So, for CdTe (zinc blende): which strain along [001] under uniaxial stress brings its band gap to 0.616 eV, to within 0.004 eV? We'll work it out with PBEsol, using VASP. Keep in mind that the choices are 0, +1.2, +2.4 and +3.6 %. We can't do a run at any other setting.

The first run, at +3.6 %, gives 0.557 eV. Here the first run already used the outermost setting and landed too low. With only one side left to try, we take +2.4 %, and the result is 0.589 eV. A linear estimate based on the last two runs says about +1.4 %. The nearest setting we have is +1.2 %, giving 0.618 eV. That's within the tolerance of the target, so we can stop here.